Finding the strain along [11-20] under uniaxial stress that gives CoNiAs2 (P-3m1) a target volume per atom

The task is to find the strain along [11-20] under uniaxial stress at which CoNiAs2 (P-3m1) has a volume per atom of 13.639 Å³, to within 0.006 Å³. The calculations use PET-MAD-S 1.6 in UPET 0.3.1. Only -2.4, -1.6, -0.8 and 0 % can be chosen as settings for a run.

We start at 0 % and obtain 13.719 Å³.

So far the result is too high. We know that stretching a crystal usually gives it more volume, and this tells us which side to move to. The next setting is -1.6 %, and it gives 13.641 Å³.

This matches the target of 13.639 Å³ within the tolerance, so the search stops after two runs.